Goal: a minimum direct gap of 0.7 eV, with a tolerance of 0.1 eV. Candidates: 12 crystals of space group R-3m that contain sulfur. Method: WC in FLEUR, one crystal per run. These calculations used structures already relaxed with PBEsol. Each candidate comes with a known mean atomic mass, as follows:

| candidate | mean atomic mass (u) |
|---|---|
| KInS2 | 54.51 |
| Sr2TeS | 83.72 |
| Mg2SeS | 39.91 |
| CaPb3Se2S2 | 110.47 |
| KAsS2 | 44.53 |
| AgBiS2 | 95.24 |
| Pb5Se2S3 | 129.01 |
| Ba2SO | 80.68 |
| SrPb3Se2S2 | 116.41 |
| Ba2TeS | 108.58 |
| CdPb3S4 | 107.78 |
| KYS2 | 48.03 |

For crystals of space group R-3m that contain sulfur, a higher mean atomic mass has mostly come with a smaller minimum direct gap in earlier results, and the choice uses this.

1. To begin, Ba2TeS was calculated. It gives 1.8 eV.
2. Too high. A crystal with a higher mean atomic mass comes next: Pb5Se2S3, at 129.01 u. It gives 0.2 eV.
3. Joining the last two results by a straight line points to a mean atomic mass of roughly 122.63 u. SrPb3Se2S2 lies nearest with 116.41 u and yields 0.7 eV.

The search ends here, after three runs. This crystal is the one sought.